We look among 12 crystals of space group Cm for one with a density of 4.797 g/cm³, within 0.100 g/cm³. The density is calculated for one candidate at a time, with LDA in CP2K 2026.2.

For each candidate, the known mean atomic mass is given below.

<table>
<tr><th>candidate</th><th>mean atomic mass (u)</th></tr>
<tr><td>Ga3BSb3N</td><td>74.91</td></tr>
<tr><td>SiGePb2O6</td><td>61.11</td></tr>
<tr><td>GeSnSb4Te2S6</td><td>80.42</td></tr>
<tr><td>Sn3Pb3SeS5</td><td>101.42</td></tr>
<tr><td>Cd2SeS</td><td>83.96</td></tr>
<tr><td>Ti2As3P2Br3</td><td>62.22</td></tr>
<tr><td>TiSn3Te3SeS4</td><td>82.83</td></tr>
<tr><td>Zn2AlAgS3O</td><td>47.22</td></tr>
<tr><td>Al2GaIn2P5</td><td>50.82</td></tr>
<tr><td>Cd3Hg3SeS5</td><td>98.19</td></tr>
<tr><td>Ge2Bi2Te3SeS</td><td>117.45</td></tr>
<tr><td>MgTiO3</td><td>24.03</td></tr>
</table>

The choice follows a trend from earlier results for crystals of space group Cm: where the mean atomic mass is higher, the density is mostly higher.

The search begins with Cd2SeS, which gives 5.375 g/cm³. Too high, so a crystal with a lower mean atomic mass is tried: Ti2As3P2Br3, at 62.22 u, which gives 4.863 g/cm³. This crystal is the one sought, and the search stops.